Which of the crystals of three elements has the wanted density

Which crystal, of 10 crystals of three elements, reaches a density of 5.303 g/cm³, within 0.200 g/cm³? Candidates are calculated singly with PBE+D3(BJ) in CP2K. Known mean atomic mass of the candidates:

```
candidate	structure	mean atomic mass (u)
Rb6AsP	P-6m2	77.34
Ca2LiGa	Heusler	39.20
Na3SbS4	I-43m	39.87
GaIn3P4	P-43m	67.26
MgSiN2	P-6m2	20.10
InSbTe3	C2/m	123.88
Ba3SbN	Pm-3m	109.55
AlInAs2	R3m	72.91
Mg3SbAs	C2/m	53.92
AgAu2Bi	P-6m2	177.70
```

The choice is guided by earlier results for crystals of three elements: where the mean atomic mass is higher, the density is mostly higher as well.

The first candidate is MgSiN2, with a density of 2.554 g/cm³.

The last result is too low. A higher mean atomic mass points to GaIn3P4 (67.26 u), which gives 4.583 g/cm³.

A straight line through the last two results puts the target at a mean atomic mass of about 83.99 u. Rb6AsP comes nearest among those left, at 77.34 u, and gives 3.086 g/cm³.

Rb6AsP breaks the rule of thumb by moving away from the target. The mean atomic mass is not the only factor. The search continues from here. Since the value is too low, Ba3SbN is tried next for its higher mean atomic mass of 109.55 u. It gives 5.370 g/cm³.

This is the crystal that was looked for, so the search ends.